**Crystals that contain ruthenium: locating a target formation energy**

The task is to find a crystal with a formation energy of -0.693 eV/atom, within 0.020 eV/atom, among 13 crystals that contain ruthenium. The formation energy of each candidate is computed separately with PET-OMat-S+D3(BJ) in UPET 0.3.1.

Each candidate's mean atomic mass, known in advance, is given below.

```json
[
  {"candidate": "NbRuBi (half-Heusler)", "mean atomic mass (u)": 134.32},
  {"candidate": "NbRuAs (half-Heusler)", "mean atomic mass (u)": 89.63},
  {"candidate": "RuSe2 (Pnnm)", "mean atomic mass (u)": 86.34},
  {"candidate": "AlGa3Ru2 (C2)", "mean atomic mass (u)": 73.05},
  {"candidate": "Ga2Ru (Fddd)", "mean atomic mass (u)": 80.17},
  {"candidate": "Ru4SiGe3 (R3)", "mean atomic mass (u)": 81.28},
  {"candidate": "NbRuSb (half-Heusler)", "mean atomic mass (u)": 105.25},
  {"candidate": "NbRuP (half-Heusler)", "mean atomic mass (u)": 74.98},
  {"candidate": "Al3GaRu2 (C2)", "mean atomic mass (u)": 58.80},
  {"candidate": "NiRuGe2 (Pmn2_1)", "mean atomic mass (u)": 76.26},
  {"candidate": "Ru2Si3 (P-4c2)", "mean atomic mass (u)": 57.28},
  {"candidate": "ZrRuN2 (R-3m)", "mean atomic mass (u)": 55.08},
  {"candidate": "NiRuSi2 (P2_1)", "mean atomic mass (u)": 53.98}
]
```

Earlier results for crystals that contain ruthenium show that those with a higher mean atomic mass mostly have a higher formation energy. This guides the choice of the next candidate.

The first candidate is NbRuP. Its formation energy comes out as -0.520 eV/atom.

The result exceeds the target. We therefore choose Ru2Si3, whose mean atomic mass is lower (57.28 u), and obtain -0.645 eV/atom.

This result is too high. A crystal with a lower mean atomic mass is tried next. That is NiRuSi2, with a mean atomic mass of 53.98 u. It gives -0.690 eV/atom.

The search therefore ends with this crystal.